At which biaxial strain in the (0001) plane does the in-plane stress of TiCrAlC (P-3m1) reach -7.35 GPa, within 0.70 GPa? Runs with PBE in GPAW answer this. Runs are restricted to -2, -1, +1 and +2 %, and the search is confined to these settings.

First, +1 %: the run gives 3.28 GPa.

It is known that more stretching needs more tensile stress. Because the current value is too high, the next run used -2 % and obtained -6.97 GPa.

This is within the tolerance. The search is complete after two runs.